We're looking through 9 crystals that contain gallium for a volume per atom of 30.89 Å³, with a tolerance of 0.80 Å³. The volume per atom of each candidate is calculated with RPBE in VASP as we go.

The table gives the mean atomic mass for all the candidates, known beforehand.

```
candidate	mean atomic mass (u)
GaSb (zinc blende)	96
GaN (wurtzite)	42
GaN (rock salt)	42
GaP (wurtzite)	50
GaAs (wurtzite)	72
GaP (R-3m)	50
GaSb (wurtzite)	96
GaF (CsCl type)	44
GaP (zinc blende)	50
```

Because earlier results for crystals that contain gallium show a higher mean atomic mass mostly paired with a larger volume per atom, the mean atomic mass guides which candidate to try.

The search opens with GaAs, with a volume per atom of 24.49 Å³. This undershoots. The search turns to GaSb (zinc blende), whose mean atomic mass is higher at 96 u. The result is 31.05 Å³. So the search is over, since this crystal is the one being looked for.